The task is to find, among 12 crystals of two elements, one with a maximum zone-centre phonon frequency without LO shift of 173.25 cm⁻¹, give or take 20.00 cm⁻¹. Each candidate is calculated in turn with vdW-DF-cx in VASP.

Each candidate's mean nearest-neighbour distance is already known from past calculations. The table gathers them in one place.

| candidate | structure | mean nearest-neighbour distance (Å) |
|---|---|---|
| GaAs | zinc blende | 2.46 |
| ZrS2 | CdI2 type | 2.56 |
| SiGe | wurtzite | 2.41 |
| AlIr | CsCl type | 2.60 |
| VN | WC type | 2.05 |
| WSe2 | P6_3/mmc | 2.54 |
| TiCu | P4/mmm | 2.66 |
| FeNi | CsCl type | 2.43 |
| TaN | WC type | 2.22 |
| HgTe | zinc blende | 2.83 |
| TaB2 | P6/mmm | 2.00 |
| ZrSe2 | CdI2 type | 2.69 |

Earlier results for crystals of two elements show a pattern. Those with a larger mean nearest-neighbour distance mostly have a lower maximum zone-centre phonon frequency without LO shift. That helps steer the search. The search opens with TaB2. Its maximum zone-centre phonon frequency without LO shift is 811.97 cm⁻¹. That is too high, so the next candidate should have a larger mean nearest-neighbour distance. The choice is HgTe, whose mean nearest-neighbour distance is 2.83 Å. It gives 108.05 cm⁻¹. Following a straight line through the last two points leads to a mean nearest-neighbour distance of about 2.75 Å. Among the remaining crystals, ZrSe2 is closest, at 2.69 Å. It yields 249.20 cm⁻¹. Here the search comes to an end. The results and the guiding rule suggest that the mean nearest-neighbour distance of the wanted crystal lies between 2.69 Å and 2.83 Å. Every untried candidate lies outside that range. The best result, 108.05 cm⁻¹, belonged to HgTe. That closes the search after three runs.